Calculations with PBEsol in Elk determine at which pressure the band gap of AlN (wurtzite) reaches 3.95 eV, to within 0.02 eV. The crystal structures were relaxed beforehand with PBE. No setting other than 0, 3, 6, 9 and 12 GPa can be run.

The first run, at 3 GPa, gives 4.07 eV. One run cannot show the direction for a value above the target. A run at 9 GPa is added and gives 4.30 eV. By a linear estimate the target lies at about -0.1 GPa. The run at 0 GPa, the nearest setting, gives 3.95 eV. The result lies close enough to 3.95 eV, within the tolerance, and the search is complete.